There are 8 candidates, all of them crystals that contain oxygen. We want one with a band gap of 5.54 eV, accurate to 0.10 eV. The calculations use r2SCAN, run in the unnamed plane-wave code.

For all candidates, the mean atomic mass is known in advance. The values are as follows.

```
candidate        mean atomic mass (u)
TlO2 (P4/nmm)                   78.79
GdO (P4mm)                      86.62
SiO2 (I4_122)                   20.03
WO (NiAs type)                  99.92
MgO (Pm-3n)                     20.15
Ba2SeO (P4/mmm)                 92.41
SrTiO3 (P1)                     36.70
NiO2 (P-3m1)                    30.23
```

For crystals that contain oxygen, earlier results link the mean atomic mass to the band gap. A higher mean atomic mass mostly comes with a smaller band gap. The search follows this trend.

A first calculation for SrTiO3 yields a band gap of 2.91 eV.

This is too low. So we choose a crystal with a lower mean atomic mass: SiO2, with 20.03 u. It gives 5.58 eV.

That is close enough to 5.54 eV. This crystal is our answer.